This section searches 9 crystals of space group R-3c for one with a minimum direct gap of 1.32 eV, within 0.10 eV, calculating one candidate at a time with G0W0@PBE in VASP. The crystal structures were relaxed with PBE before these calculations.

For each candidate, the table gives the known mean atomic mass.

| candidate | mean atomic mass (u) |
|---|---|
| LiBiO3 | 52.78 |
| MgCO3 | 16.86 |
| GaBO3 | 25.71 |
| AlCl3 | 33.33 |
| ScBO3 | 20.75 |
| InF3 | 42.95 |
| Ga2O3 | 37.49 |
| YAlO3 | 32.78 |
| LaGaO3 | 51.33 |

Guiding the choice is a trend seen in earlier results for crystals of space group R-3c: a higher mean atomic mass mostly goes with a smaller minimum direct gap. A first calculation, for AlCl3, yields a minimum direct gap of 5.40 eV. With the value above the target, LiBiO3 is tried next for its higher mean atomic mass of 52.78 u. The result is 1.26 eV. The target of 1.32 eV is met within the tolerance by this crystal, and no further candidates are needed.